The target is a distance to the site's neighbours of 2.901 Å for Nb3Te (Pm-3n), to within 0.001 Å. The setting varied is share of Te replaced by Se, and each run uses SevenNet-l3i5 in SevenNet. Runs exist for 0, 6.25, 12.5 and 25 % only.

A first calculation at 6.25 % returns 2.904 Å. The result exceeds the target. To find the direction, a second run follows at 0 % and yields 2.965 Å. The direction was wrong. At 12.5 %, on the other side, the result is 2.901 Å. The search is complete after three runs, since the result lies within the tolerance.